A search is made among 10 crystals of space group Cmmm for a density of 8.832 g/cm³, within 0.200 g/cm³. One candidate at a time is calculated, with PET-OMat-S in UPET 0.3.1.

For guidance, the already known mean atomic mass of every candidate is tabulated below.

| candidate | mean atomic mass (u) |
|---|---|
| FePd3 | 93.8 |
| TiSnO4 | 38.4 |
| MnPbO4 | 54.4 |
| CdCo6Cu2Si3 | 56.4 |
| TaNbW2S8 | 74.8 |
| MnFe2Ni9 | 57.9 |
| ZnCoF4 | 33.4 |
| TiNb2Co9 | 63.7 |
| VPbO4 | 53.7 |
| ZrHf2NbN4 | 74.6 |

Previous results for crystals of space group Cmmm indicate that a higher mean atomic mass mostly comes with a higher density. Candidates were chosen with this in mind.

1. For ZnCoF4, taken first, the density is 4.562 g/cm³.
2. The result is too low, so a crystal with a higher mean atomic mass is taken next: ZrHf2NbN4, with 74.6 u. It gives 10.683 g/cm³.
3. From a straight line through the two latest results, a mean atomic mass of about 62.1 u is expected to meet the target. TiNb2Co9, with 63.7 u, is nearest among the remaining ones. Result: 8.906 g/cm³.

The crystal sought has been found.